For Sn4Se7S (C2), the share of Sn replaced by Si is varied until the volume per atom comes to 29.648 Å³ within 0.300 Å³. Method: r2SCAN, program: VASP. Runs are possible only at the following settings: 0, 25, 50, 75 and 100 %.

Run 1, at 50 %: 29.018 Å³.

Result too low. A second setting, 75 %, is tested to fix the direction. It gives 27.491 Å³.

Moving the other way, to 25 %, a value of 30.592 Å³ is obtained.

No available setting reaches 29.648 Å³ within the tolerance. The target falls between the results at 25 % and 50 %, two neighbouring settings. Of these, 50 % is closer, with 29.018 Å³. A linear estimate between the two results places the target at about 40 %.

All runs are collected below in the order performed.

<table>
<tr><th>share replaced (%)</th><th>volume per atom (Å³)</th></tr>
<tr><td>50</td><td>29.018</td></tr>
<tr><td>75</td><td>27.491</td></tr>
<tr><td>25</td><td>30.592</td></tr>
</table>